What shear strain between [100] and [001] gives Ba3HfTi2O9 (P4/mmm) the minimum direct gap we want?

At which shear strain between [100] and [001] does the minimum direct gap of Ba3HfTi2O9 (P4/mmm) reach 1.786 eV, give or take 0.010 eV? Calculations with PBEsol in Quantum ESPRESSO 7.5 can answer that. The possible settings are 0, +2.25, +4.5 and +6.75 %. Runs at other values are not an option.

A first calculation at +2.25 % yields 1.870 eV. The value is above the target, and it is not yet clear which way the setting should change. At +6.75 % the result is 1.679 eV. On a straight line through the last two points, the target sits at about +4.2 %. The closest setting available is +4.5 %, with a result of 1.783 eV. This meets the target of 1.786 eV within the tolerance, so no further runs are needed. In all, the search took three runs.